### Tuning AlGa3O6 (Cm) to a set mean nearest-neighbour distance through the strain along [001] under uniaxial stress

Question: at which strain along [001] under uniaxial stress does the mean nearest-neighbour distance of AlGa3O6 (Cm) reach 1.8565 Å, within 0.0005 Å? Calculations with CHGNet 0.3.0 in the chgnet package answer it. Runs are available only at -1.5, 0, +1.5 and +3 %.

Starting at 0 % gives 1.8493 Å.

Current value: too low. It is known that stretching a crystal usually moves its atoms apart. That points to +1.5 %, which gives 1.8532 Å.

The last two runs, joined by a straight line, point to about +2.8 %. The closest available setting is +3 %, which gives 1.8566 Å.

This is within the tolerance. The search ends.